This entry searches 8 crystals of space group Cmmm that contain gallium for a shear modulus of 20.4 GPa within 2.0 GPa, calculating one candidate at a time by PBEsol in VASP.

The volume per atom of each candidate is known from earlier calculations and is listed below.

| candidate | volume per atom (Å³) |
|---|---|
| ScAlGa2N4 | 9.60 |
| Ti2AlGa | 15.41 |
| Al3Ga | 16.38 |
| YSc2GaN4 | 11.57 |
| Y3GaN4 | 13.32 |
| NbGaO4 | 10.89 |
| VGaO4 | 9.85 |
| Sc3GaN4 | 10.81 |

Earlier results for crystals of space group Cmmm that contain gallium show that those with a larger volume per atom mostly have a lower shear modulus, and I use this to guide the choice.

Beginning with VGaO4, I get 92.2 GPa. Too high. I therefore pick Ti2AlGa, whose volume per atom is larger at 15.41 Å³, and obtain 73.9 GPa. The value exceeds the target. Next comes Al3Ga, with a larger volume per atom of 16.38 Å³, and it gives 21.3 GPa. With this result the crystal matches the target, and I stop.